### Step by step: matching a target effective hole mass among sheets that contain sulfur

The task is to pick, from 10 sheets that contain sulfur, a crystal whose effective hole mass is 0.480 mₑ, give or take 0.020 mₑ. Each candidate is calculated in turn with rev-vdW-DF2, using CP2K. Before these calculations, the crystal structures had been relaxed with PBE+D3(BJ).

For each candidate, the minimum direct gap is already known from earlier calculations. The table that follows lists them.

| candidate | form | minimum direct gap (eV) |
|---|---|---|
| PtS2 | 2 layers | 1.22 |
| ZrHf2Se4S2 | single layer | 0.65 |
| Hf3Se2S4 | 2 layers | 0.98 |
| Hf2TiS6 | single layer | 0.59 |
| WS2 | 3 layers | 1.88 |
| ZrHf2Ti2S10 | single layer | 0.96 |
| Cu2WSe2S2 | single layer | 1.75 |
| W2MoSe3S3 | single layer | 1.70 |
| ZrSeS | 5 layers | 1.08 |
| WSeS | 2 layers | 1.19 |

When we choose among the candidates, a pattern from earlier results helps. In sheets that contain sulfur, those with a larger minimum direct gap mostly also have a larger effective hole mass. Our first choice is WS2, and the calculation gives 0.683 mₑ. The result is above the target. Moving to a smaller minimum direct gap leads to W2MoSe3S3, whose minimum direct gap is 1.70 eV. The calculation gives 0.515 mₑ. Since the value exceeds the target, the next candidate should have a smaller minimum direct gap. The calculation for PtS2, whose minimum direct gap is 1.22 eV, gives 0.488 mₑ. That is within the tolerance, which means we have found the crystal we wanted.